### A target electron affinity among films with (11-20) faces that contain sulfur

Among 14 films with (11-20) faces that contain sulfur, the aim is one with an electron affinity of 3.03 eV, give or take 0.08 eV. The electron affinity is calculated with HSE06@PBE in GPAW 26.7.0 for one candidate after another. Before these calculations, the crystal structures had been relaxed with PBEsol. For every candidate, the band gap is known from previous calculations:

```
candidate          crystal structure   film  band gap (eV)
GeSnTeS(11-20)                   R3m  4.2 Å           1.55
MgCd2S3(11-20)                  P3m1  8.2 Å           3.10
CaMgS2(11-20)                   R-3m  7.7 Å           3.31
MgZn3Se2S2(11-20)               P3m1  5.9 Å           3.56
ZnGaPS(11-20)                    R3m  3.8 Å           3.44
MgZn3S4(11-20)                  P3m1  9.6 Å           3.93
CsLuS2(11-20)               P6_3/mmc  3.9 Å           4.03
ZnCdSeS(11-20)                  P3m1  4.0 Å           3.54
CdPbS2(11-20)                   R-3m  6.0 Å           1.14
NaBiS2(11-20)                   R-3m  8.0 Å           2.50
CdS(11-20)                  wurtzite  4.1 Å           3.29
BaCaS2(11-20)                   R-3m  6.3 Å           2.51
Cd2SeS(11-20)                    R3m  6.3 Å           2.45
Pb3TeSeS(11-20)                 P3m1  4.3 Å           2.07
```

A useful pattern holds for films with (11-20) faces that contain sulfur in earlier results: a larger band gap mostly comes with a smaller electron affinity.

The search starts with MgZn3Se2S2(11-20), which gives 3.12 eV. Above the target, then. Next in line is MgZn3S4(11-20), chosen for its larger band gap of 3.93 eV, and it gives 3.03 eV. That matches the target of 3.03 eV, so this crystal is the one sought.